Finding the pressure that gives ZrTiSi2 (Pmmm) the wanted lattice parameter c

The goal is a lattice parameter c of 4.26 Å for ZrTiSi2 (Pmmm), within 0.01 Å. We vary the pressure and calculate each setting with PBE in VASP 6.6.1. We pick the answer from 0, 3, 6, 9 and 12 GPa, because those are the only settings we can run.

Starting at 0 GPa, we obtain 4.47 Å. So far the result is too high. We know that pressure usually shortens the lattice parameters, so the next run uses 3 GPa and gives 4.39 Å. The linear estimate from the last two runs points to about 7.9 GPa, so we run the nearest setting, 9 GPa, and get 4.25 Å. That is within the tolerance, so no further runs are needed.